Search over share of Si replaced by Hf for a target lattice parameter b of Si3SnO8 (C2/m)

Goal: the share of Si replaced by Hf at which the lattice parameter b of Si3SnO8 (C2/m) reaches 6.2409 Å, within 0.0400 Å. Calculations use PBE in VASP 6.6.1. The available settings are 0, 33.3, 66.7 and 100 %. No others can be run.

Run 1, at 33.3 %: 6.0172 Å. This is too low. One run does not show which way to go, so a second run is made at 0 %. It gives 5.7116 Å. The last two points on a straight line give about 58 % for the target. The run goes to 66.7 %, the nearest option, and gives 6.2397 Å. The target was 6.2409 Å. This result is within the tolerance. No further runs are needed.